# Searching crystals that contain niobium for a crystal with a chosen formation energy

Which of 10 crystals that contain niobium has a formation energy of -0.645 eV/atom, within 0.070 eV/atom? To find out, the formation energy is calculated with SevenNet-0 in SevenNet, one candidate at a time. Each candidate comes with a known mean atomic mass, collected in the table below.

```
candidate      structure  mean atomic mass (u)
Hf2NbWC4            C2/m                 85.22
TaNbN2               P-6                 75.47
Na3TaNb2O9          Cmmm                 38.65
TaNb5N6             Imm2                 60.79
TaNbVN3              P-6                 61.14
Sr2HfNbO6         P4/mmm                 54.26
TaNb5N6            P-6m2                 60.79
Li4TaNb2BiO12         C2                 39.77
ZrNbGe2O6         P4/mmm                 42.54
Cs3TaNb2O9          Cmmm                 60.63
```

Earlier results for crystals that contain niobium offer a useful guide: among them, a higher mean atomic mass mostly goes with a higher formation energy. That pattern shapes the choice of which candidate to try.

The search starts with Cs3TaNb2O9, which gives -2.289 eV/atom. Being too low, the result points towards a higher mean atomic mass, so TaNbN2 is tried next. Its mean atomic mass is 75.47 u, and it yields -0.931 eV/atom. The value lies below the target. A higher mean atomic mass is needed, and Hf2NbWC4, with 85.22 u, gives -0.640 eV/atom. That is within the tolerance, so this crystal is the one the search was looking for, found after three runs.